# Choice of share of C replaced by B for a target lattice parameter c in VWC2 (Pmm2)

The question is which share of C replaced by B gives VWC2 (Pmm2) a lattice parameter c of 5.008 Å, allowing a deviation of 0.001 Å. I answer it with VASP 6.6.1, at the PBE level. Calculations can be done at 0, 6.25, 12.5 and 25 % and at no other settings.

The run at 0 % comes first and gives 4.981 Å. The first run used a setting at one end of the available range, and its result was too low. Only the settings on one side of it are left, so I run 12.5 % next. It gives 4.992 Å. From the last two runs, a straight line points to about 30.7 %. At 25 %, the nearest available setting, the result is 5.008 Å. This meets the target of 5.008 Å within the tolerance, so no further run is needed.